For CaC2 (I4/mmm), the pressure is sought at which the minimum direct gap equals 2.171 eV to within 0.030 eV. Each run uses PBE in GPAW. The available settings are limited to 0, 5, 10 and 15 GPa.

A first calculation at 0 GPa gives 2.387 eV. With the extreme setting already giving too high a value, only settings in one direction are left to test. Next is 5 GPa, with a result of 2.176 eV. The result lies within the tolerance, so the search stops here.